At which thickness of a film with (100) faces does the work function of TaReSi4 (C2/m) reach 5.05 eV, within 0.01 eV? This is answered here by calculations with PBE in GPAW. For reference, the available settings are 4, 7.9, 11.9 and 15.8 Å, and no others.

A first run is made at 15.8 Å. The result is 5.07 eV. A value above the target at the outermost setting leaves settings on one side only. The next, 7.9 Å, yields 4.91 eV. With the target bracketed by 7.9 Å and 15.8 Å, the next setting is 11.9 Å. It yields 5.05 eV. This falls within the tolerance, so the search is complete.